## Screening crystals of space group P3m1 by density: a guide for beginners

The task is to pick out, from 14 crystals of space group P3m1, one that has a density of 7.104 g/cm³ within 0.200 g/cm³. We calculate the density for a single candidate at a time with optB88-vdW, run in CP2K.

The following table lists the candidates together with their mean atomic mass, which is already known.

```json
[
  {"candidate": "HfSnSe2S2", "mean atomic mass (u)": 87},
  {"candidate": "CdHgAsCl", "mean atomic mass (u)": 106},
  {"candidate": "Sc2AlInN4", "mean atomic mass (u)": 36},
  {"candidate": "Pb3As4P2Cl4", "mean atomic mass (u)": 87},
  {"candidate": "TiWTe2Se2", "mean atomic mass (u)": 107},
  {"candidate": "Ti7SiC8", "mean atomic mass (u)": 29},
  {"candidate": "Zn3CdTe4", "mean atomic mass (u)": 102},
  {"candidate": "TaWTe2Se2", "mean atomic mass (u)": 130},
  {"candidate": "TaMoTe2S2", "mean atomic mass (u)": 99},
  {"candidate": "Mo2SeS3", "mean atomic mass (u)": 61},
  {"candidate": "YAlInN3", "mean atomic mass (u)": 45},
  {"candidate": "Mo3Se5S", "mean atomic mass (u)": 79},
  {"candidate": "MoSi3C4", "mean atomic mass (u)": 29},
  {"candidate": "TaReTe2S2", "mean atomic mass (u)": 114}
]
```

For crystals of space group P3m1, earlier results suggest that a higher mean atomic mass usually goes together with a higher density. This gives us a useful hint about which candidate to try next. We begin with MoSi3C4, whose density comes out as 4.258 g/cm³. The result is too low. Following our rule, we turn to TaMoTe2S2, which has a higher mean atomic mass of 99 u, and obtain 7.165 g/cm³. Since this result falls within the tolerance, we have found the crystal that matches 7.104 g/cm³, after two runs.